**The transverse speed of sound of crystals that contain platinum: a screening for a specified value**

Calculations with EAM in LAMMPS 22 Jul 2025 are used to find which of 12 crystals that contain platinum has a transverse speed of sound of 2.07 km/s to within 0.01 km/s, treating one candidate at a time. Earlier calculations provide the mean nearest-neighbour distance for every candidate. These values are given in the following table.

```
candidate	structure	mean nearest-neighbour distance (Å)
NiPt3	Cu3Au type	2.70
FePd3Pt4	P-4m2	2.71
Fe9Pd2Pt	Cmmm	2.58
CoNiPt	I4mm	2.50
Co3Pt2	P-3m1	2.53
CoNi2Pt	Pmmm	2.49
Fe3Co4Ni4Pt	Pmm2	2.50
Cu3Pt	Cu3Au type	2.56
Ag2Pt3	C2/m	2.73
AgPt	P4/mmm	2.75
Ni3PdPt4	P4mm	2.58
CoCu2Pt	P4mm	2.53
```

The choice of the next candidate is guided by earlier results for crystals that contain platinum, in which a larger mean nearest-neighbour distance is mostly accompanied by a lower transverse speed of sound.

For Fe3Co4Ni4Pt, the first candidate, the result is 2.37 km/s.

Since the value exceeds the target, the next candidate should have a larger mean nearest-neighbour distance. The calculation for NiPt3, whose mean nearest-neighbour distance is 2.70 Å, gives 1.96 km/s.

To bring the result up, a candidate with a smaller mean nearest-neighbour distance is needed. The next calculation is for Ni3PdPt4, with a mean nearest-neighbour distance of 2.58 Å, and gives 1.94 km/s.

The value for Ni3PdPt4 lies further from the target than before, although the rule of thumb suggested otherwise. Factors other than the mean nearest-neighbour distance therefore play a role. The search is continued. Since the value falls short of the target, the next candidate should have a smaller mean nearest-neighbour distance. The calculation for Co3Pt2, whose mean nearest-neighbour distance is 2.53 Å, gives 2.07 km/s.

This crystal is therefore the one sought, and the search ends here.